**Share of Ni replaced by Pd as a route to a target mean nearest-neighbour distance in NiPtSi2 (Pm)**

The aim is to find the share of Ni replaced by Pd at which NiPtSi2 (Pm) has a mean nearest-neighbour distance of 2.3499 Å, within 0.0050 Å. Each run is a PBEsol calculation in VASP. The search is limited to the settings 0, 25, 50, 75 and 100 %, since runs are possible there and nowhere else.

The first run, at 50 %, gives 2.3756 Å.

That is too high. One run does not show which way to go, so a second run is made at 25 %. It gives 2.3499 Å.

That lies within the tolerance around the target of 2.3499 Å. The search stops here.